Matching a given minimum direct gap among crystals that contain phosphorus

The aim is to find which of 12 crystals that contain phosphorus has a minimum direct gap of 1.70 eV, within 0.05 eV. The minimum direct gap is calculated for one candidate at a time with PBEsol in VASP. For each candidate, the mean atomic mass is known in advance. The values are:

| candidate | structure | mean atomic mass (u) |
|---|---|---|
| Al4GaAsP4 | Cm | 38 |
| RbSrInP2 | P-4m2 | 70 |
| GaIn3P4 | Pmm2 | 67 |
| AlGa2InP4 | P3m1 | 51 |
| AlIn2SbP2 | Imm2 | 73 |
| Cd3Cu2P10 | R3m | 52 |
| GaB2PN2 | Cm | 25 |
| AlPO4 | I-4 | 20 |
| AlGeP | P3m1 | 44 |
| Ba3ZnP2O | P4/mmm | 79 |
| HgPdP4 | Pc | 72 |
| Sr2AuP | Heusler | 101 |

Previous results for crystals that contain phosphorus show mean atomic mass and minimum direct gap varying in opposite directions in most cases, those with a higher mean atomic mass having a smaller minimum direct gap. This was used to direct the search.

1. The search begins with GaIn3P4, which gives 0.72 eV.
2. This result is too low, so a crystal with a lower mean atomic mass is taken next: AlGa2InP4, with 51 u. It gives 0.84 eV.
3. Since the result is too low, Al4GaAsP4 is chosen next for its lower mean atomic mass of 38 u. Its calculated value is 1.72 eV.

Its value lies within the tolerance, and it is thus the crystal sought.